The band gap is to be calculated, candidate by candidate, for 15 single layers that contain selenium until one matches 0.9 eV within 0.1 eV. All runs use LAK in VASP. Below, each candidate is given with its mean nearest-neighbour distance from prior calculations.

| candidate | mean nearest-neighbour distance (Å) |
|---|---|
| Zr2SeS3 | 2.604 |
| HfSe2 | 2.693 |
| GaInSeS | 2.524 |
| Pt2SnTeSe3S2 | 2.508 |
| AlSe | 2.460 |
| HfSeS | 2.602 |
| Pb2SeS | 2.735 |
| W3MoSe8 | 2.546 |
| Sc2TeSeS | 2.681 |
| SnSe2 | 2.741 |
| SbAsTe2Se | 2.934 |
| Bi2Se3 | 2.944 |
| Pt2SnSe4S2 | 2.489 |
| InSbTe2Se | 2.979 |
| SrBiSe2F | 2.669 |

For single layers that contain selenium, a smaller band gap has mostly been found together with a larger mean nearest-neighbour distance, and the selection relies on this.

We start with Sc2TeSeS, which gives 1.6 eV.

The value is too high. Next comes InSbTe2Se, with a larger mean nearest-neighbour distance of 2.979 Å, giving 0.9 eV.

InSbTe2Se meets the target with 0.9 eV, after two runs.